We searched among 11 crystals that contain antimony for one with a band gap of 1.4 eV, within 0.1 eV, calculating the band gap of one candidate at a time with r2SCAN in VASP. All crystal structures had been relaxed beforehand with PBEsol. The known mean atomic mass of each candidate is given below.

| candidate | structure | mean atomic mass (u) |
|---|---|---|
| Li5SbO5 | C2/m | 21 |
| RuSbTe | P2_1/c | 117 |
| Ca3Ag3Sb2As | P-62m | 85 |
| KSbO3 | R-3 | 42 |
| Ge2Sb | P2 | 89 |
| InNi2Sb | Pmn2_1 | 88 |
| Al2GaSb3 | P3m1 | 81 |
| Al3Ga4InSb8 | P1 | 91 |
| Al6GaSb2As5 | R3m | 61 |
| LiSbSeO | R3m | 56 |
| NbSn2SbO6 | Amm2 | 55 |

Among crystals that contain antimony, earlier results showed that the band gap was mostly smaller where the mean atomic mass was higher. The search followed this trend.

For the first candidate, Li5SbO5, the calculation gave 3.7 eV. Since the last result was too high, a candidate with a higher mean atomic mass was taken. For Al6GaSb2As5 (61 u), 0.5 eV was obtained. A straight line through the last two results put the target at a mean atomic mass of about 50 u. Of the remaining candidates, NbSn2SbO6 came nearest, at 55 u, and gave 1.4 eV. With the value inside the tolerance around the target of 1.4 eV, this crystal was the answer, found after three runs.